Identifying a crystal with a target maximum zone-centre phonon frequency without LO shift among crystals that contain arsenic

We sought, among 11 crystals that contain arsenic, a crystal with a maximum zone-centre phonon frequency without LO shift of 209 cm⁻¹ to within 20 cm⁻¹. Candidates were calculated one after another with PBE+D3(BJ) using VASP 6.6.1.

Values of the volume per atom from earlier calculations are collected for all candidates in the following table.

| candidate | structure | volume per atom (Å³) |
|---|---|---|
| As2Te2Se | R-3m | 25.49 |
| LiAsO2 | P4mm | 11.76 |
| ZnCdAsI | R3m | 30.61 |
| LiAsNF | R3m | 12.15 |
| TiAsCl | P3m1 | 20.40 |
| GaAlAs2 | P3m1 | 22.84 |
| ZnCdAsCl | R3m | 27.09 |
| Cd2AsBr | P3m1 | 31.10 |
| LiAsBr4 | R-3m | 24.00 |
| Al2SbAs | R3m | 25.89 |
| As2Se3 | R-3m | 22.38 |

For crystals that contain arsenic, earlier results indicate that the maximum zone-centre phonon frequency without LO shift is mostly lower where the volume per atom is larger. The search made use of this relation.

The calculation for Al2SbAs, taken first, gives 361 cm⁻¹.

With the value above the target, the search moved to Cd2AsBr, a crystal with a larger volume per atom (31.10 Å³), which gives 197 cm⁻¹.

This agrees with the target of 209 cm⁻¹ within the tolerance, so this crystal is the one sought, identified after two runs.